Determination of the biaxial strain in the (0001) plane giving a set density for Hf4Al3 (P6/mmm)

Task: find the biaxial strain in the (0001) plane at which Hf4Al3 (P6/mmm) has a density of 9.97 g/cm³ (tolerance 0.04 g/cm³). Method: PBEsol, in VASP 6.6.1. Restriction: the setting is limited to 0, +1.5, +3 and +4.5 %.

First result, at +4.5 %, is 9.47 g/cm³.

The value is too low. Given that stretching a crystal usually lowers its density, the appropriate next setting is +3 %. The run with +3 % gives 9.68 g/cm³.

The linear estimate is about +0.9 %, and the nearest setting available is +1.5 %. It gives 9.89 g/cm³.

Since the last step did not go far enough, the next run is further on, at 0 %. Result: 10.11 g/cm³.

Between 0 % and +1.5 % there is no further setting, and the target of 9.97 g/cm³ lies between their results. Neither result is within the tolerance. The best available is +1.5 %, which gives 9.89 g/cm³. Interpolating linearly gives an estimate of about +1.0 % for the target.